Which of 9 crystals that contain lithium has a minimum direct gap of 1.3 eV, within 0.1 eV? We calculate the minimum direct gap with PBEsol+D3(BJ) in GPAW, one candidate at a time. The calculations start from crystal structures that r2SCAN has already relaxed.

The mean atomic mass is known for all candidates. The table collects it.

```
candidate	structure	mean atomic mass (u)
LiInSe2	Pna2_1	69.93
LiO	P6_3/mmc	11.47
Li2SiO3	Cmc2_1	14.99
CaLiP	P-62m	26.00
LiAlTe2	P3m1	72.28
LiHS	Pmc2_1	13.34
LiHS	Pcca	13.34
LiH	rock salt	3.97
LiInTe2	P3m1	94.24
```

Among crystals that contain lithium, a higher mean atomic mass mostly goes with a smaller minimum direct gap, according to earlier results. This guides our next pick.

We start with LiH, whose minimum direct gap comes out at 2.7 eV.

Since the value lies above the target, we move to a higher mean atomic mass and take CaLiP, at 26.00 u. It yields 1.3 eV.

That value matches the target, 1.3 eV, and the search ends after two runs.